For Nb4MoN5 (R-3m), the pressure is varied until the volume per atom comes within 0.03 Å³ of 10.64 Å³. All runs use SevenNet-l3i5 in SevenNet 0.13.0. Only 0, 5, 10 and 20 GPa can be used as settings.

The first run, at 0 GPa, gives 10.90 Å³. The value so far is too high. It is known that pressure lowers the volume per atom. The next setting is therefore 5 GPa. It gives 10.73 Å³. Still short of the target, though the last step helped. The search goes on to 20 GPa. There the value is 10.24 Å³. A linear estimate from the last two runs puts the target near 7.8 GPa. The run is made at 10 GPa, the closest available setting. The result is 10.57 Å³. 5 GPa and 10 GPa are neighbouring settings. The target of 10.64 Å³ lies between their results. Neither result is within the tolerance. The closer one is 10 GPa, with 10.57 Å³. A straight line between the two results reaches 10.64 Å³ at about 7.8 GPa.